This section seeks the share of Y replaced by Sc that brings the lattice parameter a of YPtSb (half-Heusler) to 6.47 Å, within 0.01 Å. The calculations are done with PET-OMAD-S in UPET 0.3.1. Within this work, runs are possible at 0, 25, 50, 75 and 100 % and at no other settings.

A first run is made at 50 % and gives 6.42 Å. This is too low, and a single run does not show which way to go, so a second run is made at 100 %. It gives 6.31 Å. Drawing a straight line through the last two results puts the target at about 27 %, so the next run is at 25 %, the nearest setting available. It gives 6.48 Å. The tolerance is satisfied at this point, which concludes the search.